It is to be determined which of 11 crystals of space group I4mm reaches a density of states near the Fermi level of 0.177 states/eV per atom, with a tolerance of 0.010 states/eV per atom. The calculations are run one candidate at a time in the unnamed code, with LDA. For reference, volume per atom is listed below for all candidates, taken from calculations made earlier.

```
candidate  volume per atom (Å³)
TiCoNiSi6                 13.58
SrEuCuO4                  11.94
Al6CoCuMo                 15.72
SrLaCuO4                  12.45
KNa3Ga6                   22.87
InBiTeO2                  18.23
AlBiTeO2                  17.22
Al6CuRuMo                 16.38
Al6CuIrMo                 16.48
SrGdCuO4                  11.83
InBiSeO2                  16.78
```

For crystals of space group I4mm, earlier results indicate that the density of states near the Fermi level is mostly lower when the volume per atom is larger. This trend was applied when selecting candidates.

1. First, Al6CuRuMo is tried, giving 0.398 states/eV per atom.
2. The result is above the target. InBiTeO2, whose volume per atom is larger (18.23 Å³), is calculated next, and 0.184 states/eV per atom is obtained.

The search is complete at this point. The crystal sought is this one, found after two runs.